Which of 11 films that contain aluminium has an electron affinity of 3.897 eV, within 0.070 eV? To find out, I calculated the electron affinity for one candidate at a time. I used PBEsol+D3 in GPAW 26.7.0. These calculations start from structures that had already been relaxed with r2SCAN.

We begin with known values. The following table gives the band gap of each candidate from earlier calculations.

```
candidate,crystal structure,film,band gap (eV)
Al2GaAs3(11-20),P3m1,8.0 Å,1.12
AlP(110),zinc blende,9.7 Å,1.01
AlN(10-10),wurtzite,16.2 Å,2.81
AlGa4As4P(100),Imm2,6.0 Å,0.34
GaAlN2(010),Cm,7.9 Å,2.22
AlGa4Sb5(100),Imm2,4.3 Å,1.05
InAlSb2(11-20),R3m,9.0 Å,0.87
AlSb(110),zinc blende,13.2 Å,0.70
Al2GaN3(11-20),P-3m1,5.8 Å,0.27
MgAl2C2(10-11),P-3m1,5.2 Å,1.32
Al2InBP4(11-20),P3m1,3.8 Å,1.27
```

The choice of candidate follows earlier results. For films that contain aluminium, the electron affinity mostly falls as the band gap rises. For the first run, I chose AlN(10-10). Its calculated electron affinity is 2.876 eV. The last result is below the target. So I looked for a smaller band gap. MgAl2C2(10-11) has a band gap of 1.32 eV and gives 2.336 eV. The result for MgAl2C2(10-11) moved away from the target, against the rule of thumb. So the band gap is not all that counts. The search continues. Since the value is too low, the search moves to a smaller band gap. The next candidate is Al2GaN3(11-20), with 0.27 eV. It gives 4.418 eV. I drew a straight line through the last two results. It meets the target at a band gap of roughly 0.53 eV. AlSb(110) is nearest to this, with 0.70 eV, and gives 4.181 eV. From the last two results, a straight line points to a band gap near 1.22 eV. Among those left, Al2InBP4(11-20) has the closest value, 1.27 eV. The calculation gives 3.898 eV. This crystal meets the target. No further candidates need to be checked.